This search looks for the biaxial strain in the (0001) plane at which the in-plane stress of Ta2NbW2C5 (R-3m) equals 13.12 GPa, with a tolerance of 1.00 GPa. The calculations are done with PET-MAD-S 1.6 in UPET. Only the settings -3, -1.5, +1.5 and +3 % can be computed.

At +1.5 %, the starting point, the result is 6.16 GPa. The current result is too low, and more stretching needs more tensile stress. This points to +3 % as the next setting. The run there gives 12.68 GPa. The search ends here, after two runs. The result is within the tolerance.